## Looking through crystals that contain iron for the required net spin moment per atom

The task is to find, among 12 crystals that contain iron, a crystal whose net spin moment per atom is 0.386 μB to within 0.060 μB. Each candidate is calculated separately using FLEUR MaX-R8.1 with PBEsol. The crystal structures used here had already been relaxed with r2SCAN before I ran these calculations.

Before choosing, I collected the density of states near the Fermi level of each candidate from earlier calculations, as shown in the following table.

```
candidate          structure  DOS within 0.2 eV of the Fermi level (states/eV per atom)
LaFe5                 P6/mmm                                                       1.18
FeCo3Ge                 Cmcm                                                       0.82
MnFeNi3Pd3              Pmmm                                                       0.69
Al2FeCo4W               R-3m                                                       0.81
Sr2FeBiO6              Fm-3m                                                       0.18
BaFeO3      cubic perovskite                                                       0.23
BiFeO3      cubic perovskite                                                       0.52
Sr2ZrFeO6              Fm-3m                                                       0.37
FeTe               NiAs type                                                       1.13
FeCoPdPt                Pmmm                                                       0.82
Fe7Ru                  Fm-3m                                                       1.53
TaFePb2O6             P4/mmm                                                       0.29
```

For crystals that contain iron, the net spin moment per atom is mostly larger where the density of states near the Fermi level is higher, according to earlier results. This guided my choice.

First I calculated FeTe, and the net spin moment per atom is 1.164 μB. The value is above the target. I therefore chose BiFeO3, with its lower density of states near the Fermi level of 0.52 states/eV per atom, and got 0.599 μB. A straight line through the last two results puts the target at a density of states near the Fermi level of about 0.29 states/eV per atom. Of the remaining candidates, TaFePb2O6 comes nearest (0.29 states/eV per atom), and it gives 0.400 μB. I therefore ended the search here, since this is the crystal I set out to find.